Search among 9 crystals of 5 elements for an effective electron mass of 0.332 mₑ (tolerance 0.010 mₑ). Each candidate run separately, r2SCAN in the unnamed code.

Candidates with their band gap, as calculated before:

```
candidate	structure	band gap (eV)
CaCu2SnSe3S	Cm	0.725
MgZnGaAgS4	I-4	2.414
Sc3ZnGaCdO8	R3m	3.283
Al4Ga4Si3GeO20	P1	4.466
YScAlGaN4	Pm	2.234
ZnCu2SiSeS3	Cm	1.440
Al5Ga2InSb4As4	P1	0.321
Sr2Li2SeSF2	P4mm	3.890
Cs4GeSnI7Cl5	P1	0.847
```

For crystals of 5 elements, earlier results give a trend: where the band gap is larger, the effective electron mass is mostly larger. The choice of candidates follows this.

Start with Sr2Li2SeSF2: 0.518 mₑ. Above target, so smaller band gap next: ZnCu2SiSeS3, band gap 1.440 eV, gives 0.213 mₑ. Estimate by straight line: band gap ≈ 2.396 eV. Next MgZnGaAgS4 (2.414 eV): 0.219 mₑ. This is too low, so the next candidate has a larger band gap: Sc3ZnGaCdO8, with 3.283 eV. It gives 0.339 mₑ. This crystal fits. No further candidates checked.